## Which of the crystals with the fluorite structure has the required density of states near the Fermi level

The aim is to find, among 8 crystals with the fluorite structure, one with a density of states near the Fermi level of 1.27 states/eV per atom to within 0.02 states/eV per atom. Each candidate was calculated in turn with PBE in CP2K. The geometries used here come from an earlier relaxation with PBEsol. The candidates with their known mean atomic mass:

\begin{tabular}{lr}
\hline
candidate & mean atomic mass (u) \\
\hline
LaH2 & 46.98 \\
RuGe2 & 82.11 \\
NiSi2 & 38.29 \\
IrO2 & 74.74 \\
NiMo2 & 83.53 \\
RuSi2 & 52.41 \\
RhO2 & 44.97 \\
WSi2 & 80.00 \\
\hline
\end{tabular}

The choice is guided by earlier results for crystals with the fluorite structure: in these, a higher mean atomic mass usually comes with a higher density of states near the Fermi level.

We began with RuSi2, which gives 0.74 states/eV per atom. That is too low, so next is a crystal with a higher mean atomic mass: NiMo2, at 83.53 u. It gives 1.26 states/eV per atom. This meets the target of 1.27 states/eV per atom, so it is the crystal in question.